## Finding the biaxial strain in the (0001) plane that gives NaBiS2 (R-3m) a chosen strain normal to the plane

The question here is which biaxial strain in the (0001) plane sets the strain normal to the plane of NaBiS2 (R-3m) to 1.376 %, within 0.100 %, and we answer it with r2SCAN+D3(BJ) calculations in GPAW. Only the settings -1.6, -0.8, +0.8 and +1.6 % are open to calculation.

The first run, at +0.8 %, gives -0.706 %.

The value so far is too low. Since a crystal that is stretched in a plane usually gets thinner across it, the next run moves to -1.6 %, which gives 1.379 %.

The result meets the target within the tolerance, and the search stops after two runs.

An interpolation between the runs places exactly 1.376 % at about -1.597 %.